At what pressure does the minimum direct gap of ScGa3N4 (P-6m2) come to 1.035 eV, within 0.010 eV? To answer this, we ran calculations with PBEsol in ABINIT at a sequence of settings. Structural relaxation had already been carried out with PBE before these values were calculated. The set of settings we were able to run comprises 0, 1.5, 3, 4.5 and 6 GPa and nothing else.

Our starting point was 0 GPa, where the calculation gave 0.827 eV. Since the first result was too low and had come from a setting at the edge of the range, every remaining candidate lay on a single side of it. The search moved to 3 GPa, and this run gave 0.980 eV. Drawing a straight line through the two most recent results puts the target near 4.1 GPa. We therefore chose 4.5 GPa, which is as close as the settings allow, and found 1.038 eV. Since this is within the tolerance, the search was complete.